# Screening crystals that contain niobium for a given value of maximum zone-centre phonon frequency without LO shift

The maximum zone-centre phonon frequency without LO shift of 8 crystals that contain niobium is calculated one by one with PET-OMat-S in UPET until one comes within 20.00 cm⁻¹ of 663.11 cm⁻¹.

The mean atomic mass of each candidate is already known and is listed below.

```
candidate,mean atomic mass (u)
Ta3Nb2 (I4/mmm),145.7
Nb2W2CN (P4mm),96.6
Hf2TiNbO8 (P-4m2),52.1
NbW3Si7Ge (Cm),76.1
TiNbAl2Ru4 (P4/mmm),74.9
Nb2InCoS2 (Pm),70.6
HfTiNb2O8 (Pmmm),45.0
NbMo (Cmmm),94.4
```

Since earlier results for crystals that contain niobium show that those with a higher mean atomic mass mostly have a lower maximum zone-centre phonon frequency without LO shift, the mean atomic mass of each candidate offered a guide to where its maximum zone-centre phonon frequency without LO shift would lie.

For the first candidate, TiNbAl2Ru4, the calculated maximum zone-centre phonon frequency without LO shift is 350.65 cm⁻¹. This is below the target, and HfTiNb2O8 is chosen next for its lower mean atomic mass of 45.0 u. It yields 744.57 cm⁻¹. According to a straight line through the last two results, a mean atomic mass of about 51.2 u should meet the target. The closest of the remaining crystals is Hf2TiNbO8, with 52.1 u, which gives 669.29 cm⁻¹. This matches the target of 663.11 cm⁻¹, so the search stops with this crystal.